Out of 10 point defects in crystals that contain nitrogen, the goal is one with a defect formation energy of 7.08 eV, within 0.20 eV. Candidates are calculated one after another with MACE-MPA-0+D3(BJ) in MACE 0.3.16.

The outward shift of the neighbours of every candidate is available from previous calculations, listed below.

```
candidate    crystal structure                                                                  defect  mean outward shift of neighbours (Å)
LaSc3N4                   Cmmm                     N vacancy (next to 2 La and 4 Sc), cell of 31 atoms                                   0.1
Ga2InN3                 P6_3mc                              Ga vacancy (site 1 of 2), cell of 35 atoms                                   0.3
AlGaInN3                  Imm2                     N vacancy (next to 2 Ga and 2 In), cell of 29 atoms                                  -0.1
Sc3In2N5                  R-3m                                     Sc-on-In antisite, cell of 30 atoms                                   0.0
AlN                   wurtzite  Al vacancy, −0.5% biaxial strain in the (0001) plane, cell of 35 atoms                                   0.2
ZrNCl                     R-3m                                            Cl vacancy, cell of 23 atoms                                   0.0
Al4GaIn7N12               P3m1                              Al vacancy (site 1 of 2), cell of 23 atoms                                   0.3
AlGaIn6N8                 P3m1                               N vacancy (site 1 of 4), cell of 31 atoms                                  -0.1
Al2GaN3                     Cm                              Ga vacancy (site 1 of 2), cell of 35 atoms                                   0.2
Sc4InN5                   I4/m                     N vacancy (next to 1 In and 5 Sc), cell of 29 atoms                                   0.1
```

What helps in picking candidates is that, for point defects in crystals that contain nitrogen, earlier results mostly pair a larger outward shift of the neighbours with a higher defect formation energy. The first candidate is the Sc-on-In antisite in Sc3In2N5, and its defect formation energy comes out at -4.76 eV. To bring the value up, the next candidate needs a larger outward shift of the neighbours. That is the Ga vacancy in Ga2InN3, with 0.3 Å, which gives 6.98 eV. So this crystal is the one, found after two runs.